A screen of crystals that contain aluminium for a chosen minimum direct gap

The aim is to find, among 14 crystals that contain aluminium, a crystal with a minimum direct gap of 3.23 eV, accepted within 0.10 eV. Each candidate is calculated separately with PBEsol, using GPAW 26.7.0. The table below lists the volume per atom of each candidate, taken from earlier calculations.

| candidate | volume per atom (Å³) |
|---|---|
| Al4AsP3 (Cm) | 21.1 |
| AlNO4 (I-4) | 10.9 |
| AlGaIn2SbAs3 (Pmm2) | 26.8 |
| AlAu2BSe4 (I-4) | 21.2 |
| Al5InSb4As2 (P3m1) | 27.8 |
| TaAlO4 (C2/c) | 9.4 |
| Al2BiSb (R3m) | 30.5 |
| AlGa5N6 (P3m1) | 11.6 |
| ScAl2N3 (P3m1) | 11.7 |
| AlIn2N3 (Imm2) | 13.6 |
| Mg2AlCuSe4 (I-42m) | 23.7 |
| Al2GaIn2Sb5 (Imm2) | 30.9 |
| ZnAlSbTe (R3m) | 28.5 |
| AlGa5Sb6 (P3m1) | 28.7 |

In earlier results for crystals that contain aluminium, the minimum direct gap mostly falls as the volume per atom rises, so that a larger volume per atom goes with a smaller minimum direct gap. The candidates are chosen accordingly. Starting with AlIn2N3, the calculated minimum direct gap is 0.55 eV. Since the value is too low, a candidate with a smaller volume per atom is chosen next. This is TaAlO4, whose volume per atom is 9.4 Å³, and its result is 3.29 eV. This crystal is the one that was looked for, so the search ends here.